The task is to find, among 15 films with (010) faces, a crystal with an ionisation energy of 5.93 eV to within 0.08 eV. Each candidate is calculated in turn with PBEsol+D3(BJ) in GPAW. All structures had previously been relaxed with PBEsol, a different method from the one used for the properties. Values of the band gap from earlier calculations are available for all candidates and appear in the table that follows.

| candidate | crystal structure | film | band gap (eV) |
|---|---|---|---|
| CaF2(010) | Pnma | 8.9 Å | 6.585 |
| GeTe2O6(010) | P2_1/c | 13.7 Å | 2.373 |
| NaLiH4N2(010) | Fdd2 | 8.4 Å | 2.338 |
| Si2GeC(010) | Cm | 6.8 Å | 0.306 |
| Al2GaAsP2(010) | Imm2 | 5.9 Å | 0.213 |
| Zn3HgS4(010) | Cm | 9.6 Å | 1.815 |
| ZnCd2SeS2(010) | Imm2 | 12.1 Å | 1.468 |
| Li5BrCl4(010) | Immm | 10.3 Å | 5.181 |
| BaCSNCl(010) | P2_1/m | 9.1 Å | 3.949 |
| Ca2HF3(010) | – | 7 Å, H at the surface | 4.656 |
| Al3InAs4(010) | Cm | 10.2 Å | 0.761 |
| Ga3SbAs2(010) | Imm2 | 18.5 Å | 0.551 |
| CsPbBr3(010) | Pnma | 9.1 Å | 3.147 |
| SiO2(010) | Cc | 8.7 Å | 1.844 |
| MgCdSe2(010) | Pmn2_1 | 8.5 Å | 2.117 |

Previous results for films with (010) faces suggest that their ionisation energy mostly rises with the band gap, being higher where the band gap is larger. This relation guided which candidates were tried.

We begin with Al2GaAsP2(010), which gives 5.27 eV. The result is below the target, so Zn3HgS4(010), with a larger band gap of 1.815 eV, is calculated next and gives 5.97 eV. This is the crystal that was sought, and the search ends here.